How the biaxial strain in the (001) plane can be chosen to give Ba2TaFeO6 (P4/mmm) a set mean nearest-neighbour distance

The question for Ba2TaFeO6 (P4/mmm) is this: at which biaxial strain in the (001) plane does its mean nearest-neighbour distance come to 2.176 Å, within 0.001 Å? Calculations with GAM in VASP 6.6.1 will tell us. Here the choice is limited: a run can be performed at -1.6, -0.8, 0, +0.8 and +1.6 %, and at no other setting.

At 0 %, the first calculation gives a value of 2.170 Å. We know that stretching a crystal usually moves its atoms apart. With the current value too low, this points us toward +0.8 %, and the run there gives 2.176 Å. That falls within the tolerance, so no further runs are needed, and the search is complete after two runs.